Finding the strain along [001] under uniaxial stress at which GaIn4P5 (Imm2) reaches a target minimum direct gap

We determine at what strain along [001] under uniaxial stress the minimum direct gap of GaIn4P5 (Imm2) comes to 0.81 eV within a tolerance of 0.01 eV. The calculations are carried out with PBE+D3(BJ) in Quantum ESPRESSO. The geometries entering the calculations had been obtained earlier by relaxation with PBEsol. Within the present set of calculations, the setting can take only the values -1.5, 0, +1.5 and +3 %, and values in between are not accessible.

The search opens with a run at +1.5 %, which gives 0.71 eV. This value is too low, and since a single run does not show which way to go, a second run is made at 0 %. It gives 0.77 eV.

Fitting a straight line to the last two results suggests a setting of about -1.0 %. The run at -1.5 %, which is closest to this estimate, gives 0.81 eV. This lies within the tolerance around the target of 0.81 eV, so the search ends here after three runs.